The aim of this search is to find which of 8 crystals of the CsCl type has a maximum zone-centre phonon frequency without LO shift of 94.86 cm⁻¹, within 5.00 cm⁻¹. The maximum zone-centre phonon frequency without LO shift is calculated with vdW-DF-C09 in SIESTA for one candidate at a time.

The following table gives the mean atomic mass of each candidate, which is known beforehand.

```
candidate  mean atomic mass (u)
InAg                      111.3
WMo                       139.9
RuSi                       64.6
AgSn                      113.3
MgAg                       66.1
CoPt                      127.0
LiAg                       57.4
AgPb                      157.5
```

The choice was guided by a trend seen in earlier results for crystals of the CsCl type, namely that a higher mean atomic mass mostly comes with a lower maximum zone-centre phonon frequency without LO shift.

The search begins with CoPt, for which the calculation gives 190.78 cm⁻¹.

As this is above the target, the next candidate is AgPb, whose mean atomic mass of 157.5 u is higher. Its calculation yields 95.77 cm⁻¹.

This crystal therefore meets the target of 94.86 cm⁻¹, and no further candidates need to be examined.